Runs with r2SCAN in the unnamed plane-wave code are used to determine the biaxial strain in the (10-10) plane at which Ba2LaTaO6 (R-3) has a maximum zone-centre phonon frequency without LO shift of 777 cm⁻¹, within 2 cm⁻¹. The settings open to calculation are limited to -2.4, -1.2, 0, +1.2 and +2.4 %.

A first run at 0 % yields 785 cm⁻¹. This lies above the target. To establish the direction, a second run is carried out at +1.2 %, which gives 776 cm⁻¹. The result is within the tolerance, and no further runs are needed.